The target is a lattice parameter a of 8.374 Å for Si3Ge3N8 (Pm), with a tolerance of 0.030 Å. The setting varied is share of Si replaced by Sn, and each point is calculated with PBEsol+D3 in SIESTA 5.4.2. Calculations are available only at 0, 33.3, 66.7 and 100 %.

A first calculation at 0 % returns 7.831 Å. At the end of the range, the first run fell short of the target. That leaves the settings on one side only. With 66.7 %, the result is 8.239 Å. The last two runs, joined by a straight line, point to about 89 %. At 100 %, the nearest setting available, the result is 8.358 Å. That matches the target of 8.374 Å within the tolerance, and the search stops here.